Choosing the biaxial strain in the (001) plane that gives AuCl (I4_1/amd) a target volume per atom

We search for the biaxial strain in the (001) plane that gives AuCl (I4_1/amd) a volume per atom of 25.54 Å³ within 0.07 Å³. The volume per atom is calculated with PBEsol in VASP 6.6.1. Only the settings -1.5, 0, +1.5 and +3 % are available for calculation.

The search starts at 0 %, which gives 24.62 Å³. The last result was too low. The relevant physical fact is that stretching a crystal usually gives it more volume. Accordingly, +3 % was chosen next. This run gave 25.58 Å³. This result matches the target of 25.54 Å³ within the tolerance. The search ends here, after two runs.